The question was which of 9 crystals of space group P6_3/mmc that contain sulfur has a density of 4.467 g/cm³, within 0.200 g/cm³. I calculated the density one candidate at a time with PBEsol in Quantum ESPRESSO. Each candidate's mean atomic mass was known in advance:

```
candidate  mean atomic mass (u)
BaMoS3                     65.9
Zr2CS                      56.6
GaCuS2                     49.3
Ti2CS                      35.0
VPbS2                      80.6
Hf2CS                     100.3
Hf2SN2                     83.4
AlInS3                     47.6
Zr2P2S                     55.3
```

To choose, I relied on what earlier results show for crystals of space group P6_3/mmc that contain sulfur: where the mean atomic mass is higher, the density is mostly higher too.

Starting with Hf2CS, I got a density of 11.501 g/cm³. Since the result was too high, I moved to a crystal with a lower mean atomic mass, AlInS3 (47.6 u), and got 3.869 g/cm³. A straight line through the last two results puts the target at a mean atomic mass of about 51.7 u. Of the candidates left, GaCuS2 comes nearest (49.3 u), and it gave 4.338 g/cm³. Since this is within the tolerance, this crystal is the answer, found after three runs.